Using LAMMPS with MEAM, we search for the thickness of a film with (0001) faces at which the mean nearest-neighbour distance of Cu (hcp) equals 2.531 Å, allowing 0.002 Å. Runs can be performed at 4.1, 10.3, 16.5 and 22.7 Å, but not at any intermediate setting.

The first calculation, at 10.3 Å, yields 2.521 Å.

The value is below the target. A second run at 16.5 Å is needed to find the direction, and gives 2.532 Å.

That result meets the target of 2.531 Å within the tolerance, and we stop after two runs.